Finding the share of S replaced by Se that gives S (P3_121) a chosen lattice parameter c

This section looks for the share of S replaced by Se at which S (P3_121) has a lattice parameter c of 4.911 Å. A deviation of 0.040 Å is allowed. The calculations use PBE+D3(BJ) in VASP 6.6.1. The calculations can only be done at 0, 33.3, 66.7 and 100 %.

A first run is made at 0 %. It gives 4.411 Å.

The first result, taken at the outermost setting, was under the target. The search can only move one way from there, so 66.7 % followed, giving 4.901 Å.

The target of 4.911 Å is met within the tolerance. The search took two runs.